The aim is to find the shear strain between [110] and [001] at which the band gap of AlP (zinc blende) reaches 2.33 eV, within 0.01 eV. This is determined from G0W0@LDA calculations in ABINIT. The crystal structures were relaxed with PBEsol before these calculations. Results can be obtained for 0, +1.2, +2.4 and +3.6 %, and for no setting in between or beyond.

The first run, at 0 %, gives 2.38 eV.

The first run used the setting at one end of the range. Its value was too high. Only settings on one side are left, so +1.2 % is next. It gives 2.33 eV.

With this result the target of 2.33 eV is met within the tolerance, after two runs in total.